This entry tracks a search for the pressure that brings the volume per atom of Ta2NbVO10 (Pm) to 13.52 Å³, within 0.02 Å³, using PBE calculations in VASP 6.6.1. Bear in mind that we can only look at 0, 1.5, 3 and 4.5 GPa, since those are the settings for which runs can be done here.

The first run, at 0 GPa, gives 13.77 Å³. The value so far is too high. Since pressure lowers the volume per atom, the next setting to try is 1.5 GPa, which gives 13.64 Å³. A straight line through the last two runs reaches the target at about 2.9 GPa. The nearest available setting is 3 GPa, which gives 13.52 Å³. That is close enough to the target of 13.52 Å³, and the search ends.